A target density among crystals that contain oxygen

Among 9 crystals that contain oxygen, I looked for one with a density of 9.750 g/cm³, give or take 0.100 g/cm³. Each candidate was calculated separately with RPBE in VASP. The mean atomic mass is already known for every candidate:

```
candidate         structure  mean atomic mass (u)
PbO2               fluorite                  79.7
ZrO2               fluorite                  41.1
CuO                P4_2/mmc                  39.8
CoO                 WC type                  37.5
TiO2                 rutile                  26.6
BaTiO3     cubic perovskite                  46.6
BaMoO3     cubic perovskite                  56.3
TiO2                   C2/m                  26.6
SrVO3      cubic perovskite                  37.3
```

Among crystals that contain oxygen, the earlier data show mean atomic mass and density mostly rising together: a higher mean atomic mass usually means a higher density. The choice of candidates follows that. Starting with BaTiO3, the calculated density is 5.754 g/cm³. Too low. Moving to a higher mean atomic mass, the next candidate is PbO2 (79.7 u), which gives 9.735 g/cm³. This one meets the target of 9.750 g/cm³, so the search ends here after two runs.